A target density among crystals of space group P6_3/mmc

Which of 12 crystals of space group P6_3/mmc has a density of 5.97 g/cm³, within 0.30 g/cm³? We calculate the density for one candidate at a time with PBE in CP2K.

The candidates and their known mean atomic mass are as follows.

```
candidate,mean atomic mass (u)
InSiB,51.24
HfAl2,77.48
LiPt2Sn,128.95
Pt2Ge,154.26
NaCl,29.22
Zr2SN2,48.50
ZrZn3,71.84
HfTiSi,84.81
InI,120.86
Nb2InC,78.16
Ti3In,64.61
Ba3ReH7,55.02
```

For crystals of space group P6_3/mmc, a higher mean atomic mass has mostly gone along with a higher density in earlier results. That trend guides which candidate to try.

The first candidate is LiPt2Sn, with a density of 11.67 g/cm³. With the result above the target, we try HfAl2, whose mean atomic mass of 77.48 u is lower. Its result is 7.45 g/cm³. From a linear estimate based on the last two results, the target lies at a mean atomic mass of about 59.43 u. Among those left, Ba3ReH7 is nearest (55.02 u) and gives 4.85 g/cm³. A linear estimate through the two most recent results gives a mean atomic mass of about 64.70 u. Of the candidates still available, Ti3In lies nearest at 64.61 u, and its result is 5.88 g/cm³. This crystal fits the target of 5.97 g/cm³, which ends the search.